**The band gap of KClO4 (F-43m) as a function of pressure**

Calculations with PBE in VASP 6.6.1 are used to find the pressure at which the band gap of KClO4 (F-43m) comes to 5.405 eV, to within 0.020 eV. Calculations are available only at 0, 1.5, 3 and 4.5 GPa.

Initially, a run is made at 0 GPa. It returns 5.138 eV.

A value that is too low at the very edge of the range leaves only one direction open. Accordingly, 3 GPa is tried next, with a result of 5.398 eV. The value is thus close enough to the target of 5.405 eV, and the search concludes.